Using PBEsol in VASP, I searched for the strain along [001] under uniaxial stress at which AlInSbP (Pmm2) has a band gap of 0.31 eV, with a tolerance of 0.01 eV. Only a fixed set of settings was available for the calculations, namely -3, -2, -1 and 0 %, so the answer has to be one of these.

Starting at 0 % gives a value of 0.26 eV. The first run used the setting at one end of the available range, and the value it gave was too low. This meant that only the settings on one side of it were left to try, so the next run used −1 %, which gave 0.30 eV. This is within the tolerance, so the search ended here.